Which share of S replaced by Se gives CdS (rock salt) a longitudinal speed of sound of 4.310 km/s? The tolerance is 0.030 km/s. Runs with MACE-MPA-0 in MACE settle this. The permitted settings are 0, 25, 50, 75 and 100 %. Runs at other settings are not possible.

At 0 % the result is 4.414 km/s. The opening run used the extreme setting at one end. Its value lay above the target. The remaining candidates all lie on one side of it. Of these, 25 % comes next. It yields 4.242 km/s. The settings 0 % and 25 % are neighbours among those available. The target of 4.310 km/s lies between their results. Neither result is within the tolerance. The closer of the two is 25 %, with 4.242 km/s. A straight line between the two results reaches the target at about 15 %.